We have 8 crystals that contain zinc and want one whose minimum optical phonon frequency is 170 cm⁻¹, give or take 2 cm⁻¹. The minimum optical phonon frequency is calculated with VASP at the PBEsol+U level, one crystal at a time. From earlier calculations we already know the mean nearest-neighbour distance of each candidate:

```
candidate  structure  mean nearest-neighbour distance (Å)
SrZnCdAs2       P3m1                                 2.72
ZnAlSeN          R3m                                 2.06
Zn2TeSe         P3m1                                 2.46
ZnSiN2          P3m1                                 1.77
ZnAlPSe          R3m                                 2.36
MgZnTeSe        Pmm2                                 2.54
ZnO         wurtzite                                 1.93
ZnAlSbSe         R3m                                 2.51
```

We can use earlier results for crystals that contain zinc here: those with a larger mean nearest-neighbour distance mostly have a lower minimum optical phonon frequency, so this guides the choice.

Our first calculation is for ZnO, and it gives 97 cm⁻¹. That falls short of the target, so we choose a candidate with a smaller mean nearest-neighbour distance, namely ZnSiN2 at 1.77 Å. The calculation gives 170 cm⁻¹. The result is near enough to 170 cm⁻¹, and this crystal is the one we wanted.